### Finding the biaxial strain in the (001) plane that gives In3SbAsP (Pm) the strain normal to the plane I want

Which biaxial strain in the (001) plane brings the strain normal to the plane of In3SbAsP (Pm) to −1.1 %, within 0.1 %, can be answered with r2SCAN calculations in VASP, and that is what was done here. Runs are only possible at -2, -1, +1 and +2 %, so the answer has to come from one of those settings.

A first calculation at +1 % comes out at −0.6 %. Because a crystal that is stretched in a plane usually gets thinner across it, a result that is too high points toward +2 %. Running that setting gives −1.1 %. That meets the target within the tolerance, so we can stop here.